We determine, through calculations with MACE-MPA-0+D3(BJ) in MACE, the pressure at which the lattice parameter c of TiSnS4 (P3m1) equals 11.304 Å within 0.020 Å. Because the runs could be performed only at 0, 0.5, 1, 1.5 and 2 GPa, the search for the wanted value is restricted to these settings.

We begin at 0.5 GPa, which yields 11.349 Å. The value so far was too high. Because pressure usually shortens the lattice parameters, the next run used 1 GPa, which gave 11.271 Å. The search ended without a match. The target of 11.304 Å lies between the results for 0.5 GPa and 1 GPa, which are adjacent among the available settings, yet both miss it by more than the tolerance. The nearest result is 11.271 Å, for 1 GPa, and linear interpolation places the target at about 0.79 GPa.